Target: a volume per atom of 14.17 Å³ for HfSi5Ge2C4 (Pmm2), within 0.03 Å³, set by biaxial strain in the (100) plane. Runs use PBE in VASP 6.6.1. The accessible settings are limited to -1.6, -0.8, 0, +0.8 and +1.6 %.

At 0 %, the first result is 14.44 Å³.

So far the value is too high, and stretching a crystal usually gives it more volume. This points to −0.8 %, which gives 14.28 Å³.

The last two runs, joined by a straight line, reach the target at about −1.35 %. The run at −1.6 %, the nearest setting, yields 14.15 Å³.

The result is within the tolerance, so the search stops here, after three runs.